At what strain along [110] under uniaxial stress does the minimum optical phonon frequency of LiAg (CsCl type) reach 337.07 cm⁻¹, to within 0.50 cm⁻¹? We answer this with calculations using vdW-DF-C09 in SIESTA 5.4.2. Only the settings -2, -1, +1 and +2 % are open to calculation, and no values in between can be tried.

The first run, at +2 %, gives 342.97 cm⁻¹.
An extreme setting was used first, and it produced a value above what we want. The search can only go one way from there. The next run, with +1 %, gives 341.27 cm⁻¹.
We moved in the right direction, but too little. The next run, further on at −2 %, gives 332.04 cm⁻¹.
The last two points, joined by a straight line, reach the target at about −0.4 %. At −1 %, the nearest setting, the result is 337.37 cm⁻¹.
This meets the tolerance, and no further runs are needed.

The following table summarizes each run described so far, keeping the order in which they were made.

```
strain (%)  min. optical phonon at Γ (cm⁻¹)
2                                    342.97
1                                    341.27
−2                                   332.04
−1                                   337.37
```